# Progress report: searching crystals that contain phosphorus for a given elastic constant C33

I have 8 crystals that contain phosphorus to choose from, and I want one with an elastic constant C33 of 98 GPa within 4 GPa. I compute the elastic constant C33 for one candidate at a time, with PBE in VASP.

For each candidate, the volume per atom from earlier calculations is listed below.

```
candidate          volume per atom (Å³)
Mg2PBr (P3m1)                      23.4
Na2LiInP2 (P-4m2)                  21.0
Lu2PN (P4/mmm)                     17.5
NaLaPI (P4/mmm)                    30.4
Al4SbAs2P (P-42m)                  24.4
GaP (wurtzite)                     20.9
In4As3P (I-42m)                    28.8
Ga3In3AsP5 (P3m1)                  24.1
```

Among crystals that contain phosphorus, earlier results show that a larger volume per atom mostly goes with a lower elastic constant C33. I let this guide which candidate to try.

First I calculated Lu2PN, and the elastic constant C33 is 255 GPa.

Above target, so the next candidate is In4As3P, with a larger volume per atom of 28.8 Å³. It gives 74 GPa.

The value is too low. So the next pick is Al4SbAs2P, whose volume per atom is smaller, at 24.4 Å³. It gives 100 GPa.

This is the crystal I was looking for, so the search ends after three runs.